This entry tracks a search over biaxial strain in the (001) plane for Na2Se (antifluorite). The target is a band gap of 2.615 eV within 0.009 eV, and each run uses r2SCAN+D3(BJ) in GPAW. We can run at 0, +1, +2 and +3 %, with nothing in between.

The search starts at +3 %, which gives 2.554 eV. Undershoot on run one, taken at the limit of the settings. Moving inward to +2 %, the value is 2.614 eV. This meets the tolerance. Search finished.